Finding the biaxial strain in the (010) plane that gives CsYCdSe3 (Cmcm) a chosen volume per atom

My aim was to find the biaxial strain in the (010) plane for which the volume per atom of CsYCdSe3 (Cmcm) comes to 31.9 Å³ with an accuracy of 0.1 Å³. I did this with AM05 in SIESTA. My calculations are limited to the settings -2, -1, 0, +1 and +2 %.

For a starting point I chose 0 %. This gave 31.7 Å³. Because stretching a crystal usually gives it more volume, and my value was too low, I tried +1 % next and obtained 32.2 Å³. I found no setting that works. The neighbouring settings 0 % and +1 % give results on either side of 31.9 Å³, yet both are outside the tolerance. Of the two, 0 % comes closest with 31.7 Å³, and a linear estimate puts the target at about +0.4 %.